### Finding the pressure that gives NiRuGe2 (Pmn2_1) the wanted lattice parameter b

At which pressure does the lattice parameter b of NiRuGe2 (Pmn2_1) reach 5.51 Å, within 0.01 Å? We answer this with calculations using r2SCAN in VASP 6.6.1. For this question, the runs are limited to 0, 5, 10 and 15 GPa. Other settings cannot be computed here.

At 0 GPa, the first calculation gives 5.59 Å. The value so far is too high. Since pressure usually shortens the lattice parameters, the next run uses 5 GPa, and it gives 5.56 Å. A linear estimate based on the last two runs points to about 13.3 GPa. At 15 GPa, the nearest available setting, the result is 5.51 Å. This result is within the tolerance, and we are done after three runs.